**Choosing a crystal with a set elastic constant C33 from a group of crystals that contain indium**

This search looked for a crystal among 10 crystals that contain indium with an elastic constant C33 of 85 GPa, within 7 GPa. The elastic constant C33 was computed one candidate at a time, with PBE in the unnamed plane-wave code.

Earlier calculations had given the volume per atom for each candidate, as shown in the following table.

```
candidate   structure  volume per atom (Å³)
InBSbP            R3m                  22.3
ScInO3           R-3c                  12.7
ScInN2         P4/nmm                  12.3
In2O3            R-3c                  13.2
MgIn2As2         R-3m                  25.8
AlGa2In2P5      I-4m2                  23.0
In4SbAs3         P3m1                  31.3
InAlN2         P4/nmm                  11.0
ScAl3In2N6       P3m1                  13.0
YAlIn2N4       I4/mmm                  12.5
```

The choice was guided by earlier results for crystals that contain indium, in which a larger volume per atom was mostly found together with a lower elastic constant C33.

The search began with YAlIn2N4. Its elastic constant C33 came out as 340 GPa. To bring the value down, a candidate with a larger volume per atom was needed. The choice was In4SbAs3, at 31.3 Å³, and its result was 90 GPa. Since this was close enough to 85 GPa, this crystal was the one looked for and the search ended after two runs.